Our aim is a volume per atom of 13.267 Å³ for AlRu (CsCl type), within 0.030 Å³, by choosing the share of Ru replaced by Pt. We find the right setting through r2SCAN calculations done with the unnamed code. Only the following settings can be computed: 0, 16.7, 50, 83.3 and 100 %.

At 16.7 %, the first calculation yields 13.342 Å³.

The value is above the target. With only one run we cannot yet tell the direction, so we try 83.3 % next, which gives 14.208 Å³.

We moved the wrong way, and the next run is at 0 %, on the other side. It yields 13.263 Å³.

This is within the tolerance, so the search ends here.